Which of 12 crystals of space group I-42m has an effective electron mass of 1.046 mₑ, within 0.040 mₑ? The effective electron mass is calculated for one candidate at a time with PBE in GPAW.

The table lists the band gap of every candidate, taken from earlier calculations.

```
candidate,band gap (eV)
Mn2InCuTe4,0.79
Ba4H3Cl4F,3.77
NaLaHf2O6,3.93
LiMn2InTe4,1.12
Al2GaInSb4,0.43
Mg2Sc2GaInC4,0.34
Na2InAgH4O4,0.63
Al4SbAs3,1.12
KTaAg2S4,1.23
Sc2GaInCd2C4,0.39
Li3PSe4,1.87
MgGa2Se4,1.11
```

Among crystals of space group I-42m, a larger band gap has mostly gone with a larger effective electron mass in earlier results, and the search uses this. We begin with KTaAg2S4. Its effective electron mass comes out as 0.530 mₑ. To raise the result, we choose Li3PSe4, whose band gap of 1.87 eV is larger. The calculation gives 1.062 mₑ. The search stops here, since this crystal meets the requirement. It took two runs.